Which biaxial strain in the (001) plane gives CsLiSnN2 (P-4m2) a minimum direct gap of 0.84 eV? The tolerance is 0.01 eV. Runs with PBEsol+D3(BJ) in SIESTA 5.4.2 settle this. Each run must use one of the settings -0.5, 0, +0.5 and +1 %.

Run one is at 0 %. It gives 0.88 eV. The target is lower. With one run only, the way to go is unclear. The next run is at +1 %. It gives 0.81 eV. A straight line through the last two runs reaches the target at about +0.57 %. The nearest available setting is +0.5 %. It gives 0.85 eV. With 0.85 eV, the run at +0.5 % lies within the tolerance. The search is complete after three runs.